The task is to find a crystal among 11 silver-doped crystals whose substitution energy is 0.437 eV. A deviation of 0.070 eV is allowed. We calculate one candidate after another with PET-OMat-S in UPET.

For each candidate, the distance to the site's neighbours is already known from previous calculations. The table collects them.

```
candidate	crystal structure	defect	mean distance to neighbours (Å)
Ge2Sn4Te5Se	P3m1	Ag-doped, cell of 36 atoms	3.1300
FeNi4	I4/m	Ag-doped, cell of 30 atoms	2.5771
Cu	fcc	Ag-doped, cell of 27 atoms	2.6144
ZrNi2	cubic Laves	Ag-doped, cell of 24 atoms	2.5508
LiBi	P4/mmm	Ag-doped, cell of 32 atoms	3.1494
SiGe3O8	Cmmm	Ag-doped, cell of 48 atoms	2.0377
NiPdSi2	Pmn2_1	Ag-doped, cell of 32 atoms	2.6539
TiAu2	I4/mmm	Ag-doped, cell of 27 atoms	2.8478
PtRu	P4/mmm	Ag-doped, −1.6% biaxial strain in the (001) plane, cell of 32 atoms	2.7844
ScAuSi	P-6m2	Ag-doped, cell of 24 atoms	2.5427
Cu3AsS4	P-43m	Ag-doped, cell of 32 atoms	2.4910
```

Earlier results for silver-doped crystals show a trend. Those with a larger distance to the site's neighbours mostly have a lower substitution energy. We use this to choose the next candidate.

1. Ag-doped TiAu2 is calculated first. Its substitution energy is 0.639 eV.
2. Too high. We move to a larger distance to the site's neighbours and choose Ag-doped Ge2Sn4Te5Se (3.1300 Å). The result is 0.445 eV.

The tolerance is met. We have found the crystal we were looking for.